**Search for the pressure that gives BaZr2PbO6 (Amm2) the wanted mean nearest-neighbour distance**

For BaZr2PbO6 (Amm2), the pressure was sought at which the calculated mean nearest-neighbour distance equals 2.144 Å within 0.002 Å. All runs used PET-OMAD-S in UPET 0.3.1. Only the settings 0, 3, 6, 9 and 12 GPa were accessible in the calculations.

The first run, at 3 GPa, gives 2.152 Å.

It is known that pressure usually brings the atoms closer together. With the current value too high, 6 GPa is chosen next and yields 2.143 Å.

This lies within the tolerance, so the search ends here.

Between the runs, interpolation gives about 5.67 GPa as the setting for exactly 2.144 Å.